# The volume per atom of Ga2InBi2Sb (P3m1) as a function of biaxial strain in the (0001) plane

We searched for the biaxial strain in the (0001) plane that brought the volume per atom of Ga2InBi2Sb (P3m1) to 33.39 Å³, to within 0.05 Å³, using r2SCAN+D3(BJ) calculations in VASP. Only a fixed set of settings was available for the simulations: -0.75, 0, +0.75 and +1.5 %.

Starting at 0 %, the calculation returned 32.69 Å³. With the current value too low, the search drew on a basic fact: stretching a crystal usually gives it more volume. Following it, the next run was made at +1.5 % and gave 33.37 Å³. This matched 33.39 Å³ closely enough, and the search was complete.